For ScB2N3 (Cm), the biaxial strain in the (001) plane is sought at which the band gap equals 0.569 eV to within 0.010 eV. The calculations use PBE in VASP. Calculations are possible at 0, +0.5, +1 and +1.5 % and at no other settings.

The initial run at 0 % gives a value of 0.391 eV.

Since the first run was made at an extreme setting and returned a value that was too low, the search can continue in one direction only. The next run used +1 % and gave 0.571 eV.

Since this is within the tolerance, the search is closed, having taken two runs in total.